The strain along [0001] under uniaxial stress is sought at which the volume per atom of Ta2Nb2VMoN6 (P-6) comes to 11.13 Å³, within 0.01 Å³. The volume per atom is calculated with r2SCAN in VASP. Runs can be made only at 0, +1, +2 and +3 %.

First result, at 0 %, is 10.99 Å³.

The value is too low. Given that stretching a crystal usually gives it more volume, the appropriate next setting is +2 %. The run with +2 % gives 11.12 Å³.

This is close enough to the target, and the search ends here after two runs.